### Setting the strain along [001] under uniaxial stress so that BaMoS4 (I4_1/a) has the required volume per atom

Find the strain along [001] under uniaxial stress that brings the volume per atom of BaMoS4 (I4_1/a) to 27.178 Å³ within 0.010 Å³. Calculations use PBEsol in GPAW 26.7.0. The runs are restricted to -3, -2, -1 and 0 %, and no other settings are available.

Starting at 0 %, the calculation gives 27.311 Å³. At present the value is too high. It is known that stretching a crystal usually gives it more volume, so the search moves to -2 %. This gives 27.171 Å³. The result agrees with the target of 27.178 Å³ within the tolerance, so no further runs are needed. Interpolation between the runs puts the exact value of 27.178 Å³ at about -1.90 %.